The target is a maximum zone-centre phonon frequency without LO shift of 790 cm⁻¹, with a tolerance of 20 cm⁻¹, among 10 crystals that contain silicon. Each candidate is calculated separately with non-SCC DFTB in DFTB+.

Here is the mean nearest-neighbour distance of each candidate, taken from earlier calculations:

\begin{tabular}{lrr}
\hline
candidate & structure & mean nearest-neighbour distance (Å) \\
\hline
SiO2 & rutile & 1.75 \\
SiO2 & C2/c & 1.59 \\
SiO2 & Fd-3m & 1.58 \\
SiO2 & P3\_121 & 1.59 \\
Si3N4 & P6\_3/m & 1.73 \\
SiC2 & P-3m1 & 1.64 \\
SiO2 & P3\_221 & 1.59 \\
SiO2 & P6\_3/mmc & 1.58 \\
SiO2 & Pa-3 & 1.79 \\
SiC & zinc blende & 1.90 \\
\hline
\end{tabular}

The choice follows a trend seen in earlier results for crystals that contain silicon: those with a larger mean nearest-neighbour distance mostly have a lower maximum zone-centre phonon frequency without LO shift.

The first candidate is SiO2 (C2/c), with a maximum zone-centre phonon frequency without LO shift of 1254 cm⁻¹.

The last result lies above the target. Going to a larger mean nearest-neighbour distance, the choice is SiC (zinc blende) with 1.90 Å, giving 751 cm⁻¹.

To bring the value up, the next candidate has a smaller mean nearest-neighbour distance: SiO2 (Pa-3) (1.79 Å). The result is 893 cm⁻¹.

After three runs, the search ends without a match. Going by the results so far and the rule that guided the search, the crystal we want should have a mean nearest-neighbour distance between 1.79 Å and 1.90 Å, but none of the untried candidates falls in that window. The closest result was that of SiC (zinc blende), at 751 cm⁻¹.